### Screening crystals that contain sulfur for a target volume per atom

We search 11 crystals that contain sulfur for a volume per atom of 28.5 Å³, allowing 0.3 Å³. The candidates are calculated one after another with rev-vdW-DF2, using Quantum ESPRESSO.

For all candidates, the mean atomic mass is known in advance:

| candidate | structure | mean atomic mass (u) |
|---|---|---|
| InPbS | R-3m | 118.03 |
| Pb4Se3S | Pmm2 | 137.22 |
| GeS | rock salt | 52.34 |
| Pb8Te2Se3S3 | Pm | 140.37 |
| Hf3Se5S | P31m | 106.93 |
| ZrSeS | P3m1 | 67.42 |
| GeS2 | Ibam | 45.58 |
| WSnSe2S2 | P3m1 | 87.44 |
| Ge2Sn2TeS3 | Pm | 75.81 |
| WMo3Te7S | Pm | 116.41 |
| Zr2Se3S | P3m1 | 75.24 |

Among crystals that contain sulfur, a higher mean atomic mass mostly goes with a larger volume per atom, according to earlier results. We use this to choose the next candidate.

The first candidate is GeS, with a volume per atom of 19.8 Å³. The result is below the target. We therefore turn to a crystal with a higher mean atomic mass, namely Pb4Se3S (137.22 u), and obtain 28.7 Å³. So Pb4Se3S is the crystal we were looking for. Its value of 28.7 Å³ meets the target after two runs.